**The effective hole mass of crystals of three elements: a search for a given value**

Calculations with PBEsol+D3(BJ) in GPAW are performed on one candidate at a time to find which of 14 crystals of three elements has an effective hole mass of 1.1 mₑ, within 0.1 mₑ. Prior to these calculations, the structures were relaxed with r2SCAN.

The band gap of each candidate, known from earlier calculations, is listed in the following table.

| candidate | structure | band gap (eV) |
|---|---|---|
| Zn5HgTe6 | Pm | 0.657 |
| Zn4BeSe5 | I-4 | 1.663 |
| Zn2CdTe3 | Cmc2_1 | 0.933 |
| SrSnO3 | P6_3mc | 2.398 |
| Zn5HgS6 | Pm | 1.232 |
| BeCd4Se5 | I-4 | 0.894 |
| B3Sb2As | Imm2 | 0.636 |
| Al3SbAs2 | I-4m2 | 1.096 |
| Cs3HF2 | Immm | 3.228 |
| Al2SeS2 | Imm2 | 1.129 |
| Na2HgI4 | P-42m | 2.008 |
| Al2SbAs | Pmn2_1 | 0.823 |
| ZnSiCl6 | P3 | 1.837 |
| MgCdSe2 | P3m1 | 1.161 |

Earlier results indicate that, within crystals of three elements, the effective hole mass mostly rises with the band gap: those with a larger band gap have a larger effective hole mass. The search was directed on this basis.

A value of 0.2 mₑ is found for the first candidate, Zn2CdTe3. The value is too low, and Zn4BeSe5, having a larger band gap of 1.663 eV, is therefore examined. It gives 0.3 mₑ. This result is too low, so a crystal with a larger band gap is taken next: SrSnO3, with a band gap of 2.398 eV. It gives 2.0 mₑ. The last two results, joined by a straight line, indicate a band gap of approximately 2.009 eV. The candidate closest to this, Na2HgI4 (2.008 eV), gives 1.0 mₑ. The target of 1.1 mₑ is reached within the tolerance, and the search was completed after four runs with this crystal.